The aim is to find the biaxial strain in its plane at which SnSb2Te4 (single layer) has an effective hole mass of 0.39 mₑ, to within 0.01 mₑ. Calculations were performed with LDA using GPAW. The search is restricted to the computed settings, namely 0, +0.75, +1.5 and +3 %.

At +1.5 %, the initial calculation yields 0.36 mₑ. Being too low, the result calls for a second run. With no direction known from one run, 0 % is chosen, giving 0.13 mₑ. Moving in that direction led away from the target. The next calculation, at +3 %, gives 0.39 mₑ. This is within the tolerance, and the search ends here.